I go through 15 crystals that contain cadmium one by one, calculating the band gap with HSE06 in Quantum ESPRESSO, until one is within 0.2 eV of 5.7 eV. Structure relaxation was done earlier, with r2SCAN.

The mean atomic mass is already known for every candidate:

```
candidate	mean atomic mass (u)
MgZn2CdS4 (P3m1)	49.46
CdZnS2 (P-4m2)	60.48
CdTiO3 (Pmc2_1)	41.65
RbCdP (P4/nmm)	76.28
CaCdF4 (P4/mmm)	38.08
CdTiO3 (Pna2_1)	41.65
CaCd3F8 (Pm-3m)	44.11
MgCd3O4 (P-4m2)	53.19
ZnCd2HgS4 (Pm)	77.38
Ba2CdO3 (Pnma)	72.51
HfCdO3 (R-3)	67.78
CsCdP (P4/nmm)	92.10
KCdP (P4/nmm)	60.83
CdO (wurtzite)	64.20
Ca3CdF8 (Pm-3m)	32.05
```

Among crystals that contain cadmium, a higher mean atomic mass has mostly gone with a smaller band gap in earlier results, so I let the mean atomic mass guide my choice.

The first crystal I calculate is KCdP, with a band gap of 1.2 eV. Below target, so I go to Ca3CdF8, with a lower mean atomic mass of 32.05 u, and get 7.3 eV. Linear estimate: a mean atomic mass of about 39.60 u. Among the remaining crystals CaCdF4 comes closest at 38.08 u. It gives 6.3 eV. The result is too high. Next is CaCd3F8, with a mean atomic mass of 44.11 u, which is higher. It gives 5.7 eV. That is the one. I stop here.